The aim is to find which of 10 films with (100) faces has a work function of 2.55 eV, within 0.05 eV. The work function is calculated with PBEsol in VASP, one candidate at a time. The mean nearest-neighbour distance of each candidate is known from earlier calculations:

| candidate | crystal structure | film | mean nearest-neighbour distance (Å) |
|---|---|---|---|
| NbMo(100) | Cmmm | 8.0 Å | 2.6573 |
| AlCo2Ni(100) | I4/mmm | 7.0 Å | 2.4052 |
| NaNiO2(100) | C2/m | 10.1 Å | 1.9702 |
| In2AgAsSe2(100) | I-4m2 | 6.4 Å | 2.5910 |
| FeNi4(100) | C2/m | 3.6 Å | 2.3591 |
| AlCo2Pt(100) | I4/mmm | 5.5 Å | 2.5119 |
| GaIn2Sb3(100) | I-4m2 | 6.8 Å | 2.7437 |
| Al6In(100) | C2/m | 9.4 Å | 2.8076 |
| LaInRh2Sb(100) | I4mm | 4.4 Å | 2.5808 |
| K5Sr2Bi3(100) | I4/mmm | 8.6 Å | 3.4802 |

Earlier results for films with (100) faces show that those with a larger mean nearest-neighbour distance mostly have a smaller work function, which guides the choice. The first candidate is NbMo(100), with a work function of 3.84 eV. The result is too high. Next is K5Sr2Bi3(100), whose mean nearest-neighbour distance is larger (3.4802 Å), giving 2.54 eV. This is within tolerance of the target, 2.55 eV, so this crystal is the one sought. The search took two runs.